Biaxial strain in the (001) plane as a control on the maximum zone-centre phonon frequency without LO shift of HfO2 (P4_2/nmc)

The question here concerns HfO2 (P4_2/nmc): for what biaxial strain in the (001) plane is its maximum zone-centre phonon frequency without LO shift equal to 695 cm⁻¹, within 2 cm⁻¹? I address it with PBEsol, as implemented in VASP 6.6.1. Calculations are available only at the following settings: -1.5, -1, -0.5 and 0 %.

I started the search at 0 %, where the value comes out as 674 cm⁻¹.

I began at one end of the range of settings, and the result there was too low. All remaining candidates lie on the opposite side, so the second run uses -0.5 %. It gives 685 cm⁻¹.

The straight line through the previous two results meets the target near -0.95 %. I chose -1 % as the closest setting and obtained 696 cm⁻¹.

The result falls within the tolerance, and three runs were enough to reach it.